# Screening of crystals of space group Imm2 that contain sulfur for a wanted minimum direct gap

Which of 11 crystals of space group Imm2 that contain sulfur has a minimum direct gap of 0.335 eV, within 0.050 eV, is determined with LDA in CP2K 2026.2, the minimum direct gap being calculated for one candidate at a time. Known values of the mean atomic mass are given for all candidates in the following table.

```
candidate   mean atomic mass (u)
Mg7SeS6                    31.53
Cd3Se2S                    87.87
Cd5Te2Se2S                100.73
MgCd2Se2S                  73.19
ZnCd4Se2S3                 76.91
Cd4HgS5                    81.05
MgCd2S3                    57.55
Zn3Hg2SeS4                 80.45
Zn7SeS6                    52.07
Zn5TeSeS3                  62.97
ZnCd2S3                    64.40
```

Earlier results for crystals of space group Imm2 that contain sulfur indicate that a higher mean atomic mass mostly comes with a smaller minimum direct gap, and the candidates are chosen with this in mind.

1. For Zn5TeSeS3, taken first, the minimum direct gap is found to be 1.111 eV.
2. Since the target has been exceeded, Zn3Hg2SeS4 is chosen for its higher mean atomic mass of 80.45 u, and it gives 0.417 eV.
3. A straight line through the last two results places the target at a mean atomic mass of about 82.52 u. Of the remaining candidates, Cd4HgS5 comes nearest (81.05 u) and gives 0.497 eV.
4. The value obtained for Cd4HgS5 does not follow the expected tendency and moves away from the target. The mean atomic mass alone is thus not decisive, and the search proceeds. As the value is too high, Cd3Se2S is calculated next, its mean atomic mass being higher at 87.87 u. The result is 0.489 eV.
5. The result exceeds the target, and a candidate with a higher mean atomic mass is therefore chosen, namely Cd5Te2Se2S (100.73 u). It yields 0.349 eV.

This crystal is therefore the one sought, and the search is ended.